Calculations with AM05 in ABINIT are used to identify which of 10 crystals of three elements reaches a minimum direct gap of 1.8 eV, within 0.1 eV, by taking the candidates one at a time. The structures used here were not relaxed with the same method but had been relaxed beforehand with PBE.

For each candidate, the mean atomic mass is known in advance, as shown in the following table.

\begin{tabular}{lr}
\hline
candidate & mean atomic mass (u) \\
\hline
MgZn3S4 (Pmm2) & 44 \\
GaInP2 (P3m1) & 62 \\
MgZn2O3 (P3m1) & 34 \\
HfSiO4 (Cmmm) & 45 \\
B2PN (R3m) & 17 \\
LuNbO4 (P-4m2) & 55 \\
SiGeO4 (I-4) & 27 \\
Si2GeN4 (P2\_1/m) & 26 \\
GaAlAs2 (R3m) & 62 \\
KNbO3 (cubic perovskite) & 36 \\
\hline
\end{tabular}

For crystals of three elements, earlier results suggest that the mean atomic mass and the minimum direct gap tend to move in opposite directions: a higher mean atomic mass mostly comes with a smaller minimum direct gap. This guides the choice of candidates.

The search begins with Si2GeN4, which yields 3.6 eV. Because the last value is too high, the next candidate should have a higher mean atomic mass. HfSiO4, at 45 u, is chosen and yields 1.8 eV. This crystal is therefore the one the search was looking for.